The search here runs through 14 crystals that contain cadmium, looking for a volume per atom of 18.40 Å³ within 0.90 Å³. Each candidate is calculated in turn with PBE, using VASP. The table below lists the mean atomic mass of each candidate, known beforehand.

```
candidate             mean atomic mass (u)
CsCd2 (cubic Laves)                    119
Cd3C (Pmmn)                             87
CaBeCdP2 (P4/mmm)                       45
Cd2S (P-1)                              86
Be2CdSe3 (P-3m1)                        61
Cd2CuB2 (P6/mmm)                        62
Cd2TeSe5 (Pmm2)                         93
CdSb2O2 (P6/mmm)                        78
Be3CdF2 (P6/mmm)                        30
Mg3Cd2Te3 (P6_3/mcm)                    85
ZnCd5O6 (P4/mmm)                        60
Be3CdS4 (P3m1)                          33
Mg3CdSe2O2 (P3m1)                       47
Cd4H (I-43m)                            90
```

A useful pattern holds for crystals that contain cadmium in earlier results: a higher mean atomic mass mostly comes with a larger volume per atom.

First up is CdSb2O2, with a result of 22.15 Å³.

Too high, then. Next is Cd2CuB2, whose mean atomic mass of 62 u is lower, and it yields 18.03 Å³.

This is the crystal the search was looking for, found after two runs.